This entry searches 15 crystals that contain caesium for one with a band gap of 1.95 eV, allowing 0.30 eV. I calculate candidates in turn with r2SCAN+D3(BJ)-ATM, using the unnamed plane-wave code.

The volume per atom of each candidate is known from earlier calculations and is listed below.

```
candidate            structure  volume per atom (Å³)
Cs4GeSnICl11                Cm                 31.83
Cs2SiF6                  Fm-3m                 19.15
Cs4GeSnI7Cl5                P1                 39.00
Cs2PtBr6                 Fm-3m                 33.81
CsMgF3        cubic perovskite                 14.62
Cs4GeSnI11Cl                Cm                 42.88
CsCd4P3                   R-3m                 25.89
CsCSN                     Pnma                 26.06
CsTaO3        cubic perovskite                 13.82
Cs4GeSnI12                R-3m                 43.44
Cs2SnF6                  Fm-3m                 20.97
Cs2O                      Pnnm                 32.09
Cs2SeBr6                 Fm-3m                 34.65
CsKNb2O6                   R3m                 13.98
Cs4GeSnCl12               R-3m                 30.37
```

Among crystals that contain caesium, the volume per atom and the band gap have mostly moved in opposite directions in earlier results: where the volume per atom is larger, the band gap is usually smaller. The search uses this as a guide.

Starting with CsKNb2O6, the band gap is 3.17 eV. Too high, so I pick Cs2SiF6, whose volume per atom is larger at 19.15 Å³. Its result is 8.18 eV. The result for Cs2SiF6 goes against the guide, so volume per atom cannot be the only factor. The search continues from here. Since the value is too high, a larger volume per atom is needed. Cs4GeSnI12 has 43.44 Å³ and gives 0.00 eV. The last two results, on a straight line, call for a volume per atom near 37.65 Å³. Cs4GeSnI7Cl5 comes closest with 39.00 Å³ and gives 0.75 eV. A linear estimate from the last two results gives a volume per atom of about 31.90 Å³. The closest remaining candidate is Cs4GeSnICl11 (31.83 Å³). Its result is 1.98 eV. With this, the crystal that meets the target of 1.95 eV is found, and the search ends.